Which thickness of a film with (110) faces gives WSiGe (I4mm) a surface energy of 1.924 J/m², to a tolerance of 0.005 J/m²? Runs with PBE in Quantum ESPRESSO settle the question. Results can be obtained at 4.6, 7, 9.3 and 11.6 Å and at no other setting.

The initial run is made at 4.6 Å and gives 1.867 J/m². The search began at the end of the range. That first value was too low. So the remaining settings all lie on one side. Next comes 7 Å, which gives 1.907 J/m².

Since the last step helped but fell short, the setting is taken further, to 9.3 Å, where the result is 1.925 J/m². That result lies within the tolerance, and the search is complete.